Finding the share of N replaced by P that gives AlN (rock salt) a chosen volume per atom

The aim is to find the share of N replaced by P that gives AlN (rock salt) a volume per atom of 16.07 Å³, to within 0.40 Å³. Runs with r2SCAN in VASP settle the question. Runs are available only at the following settings: 0, 25, 50, 75 and 100 %.

A first run at 50 % yields 12.37 Å³. The value is below the target, and a single run cannot tell the direction. A second run at 75 % gives 14.24 Å³. A linear estimate from the last two runs points to about 99 %. The run is made at 100 %, the nearest available setting, and yields 16.00 Å³. The result lies within the tolerance, and the search is finished.